Target: a formation energy of -1.882 eV/atom, within 0.090 eV/atom. The candidates are 12 crystals of space group R32. Their formation energy is calculated one by one with PBE in SIESTA. Earlier calculations give the volume per atom of each candidate. The table lists them.

```
candidate  volume per atom (Å³)
Ta2CuHgO6                12.282
CaLaSn2O6                14.559
Li5As                    16.441
Ni6Bi5Sb                 19.666
Au5Sb                    18.974
Ta2CuAgO6                11.887
Zn5Sn                    17.973
LaSn2PbO6                15.088
Ni6BiSb5                 18.205
ZrCdO3                   13.756
Ta3P2C                   14.593
Ta3Nb3Si2                16.837
```

Earlier results cover crystals of space group R32. In them, a higher formation energy usually accompanies a larger volume per atom. That trend guides which candidate comes next.

The first candidate is Ta2CuAgO6. Its formation energy comes out at -2.018 eV/atom. This lies below the target. The search moves to a larger volume per atom. The candidate is Ta2CuHgO6 (12.282 Å³), and it gives -1.923 eV/atom. It matches the target of -1.882 eV/atom. The search stops after two runs.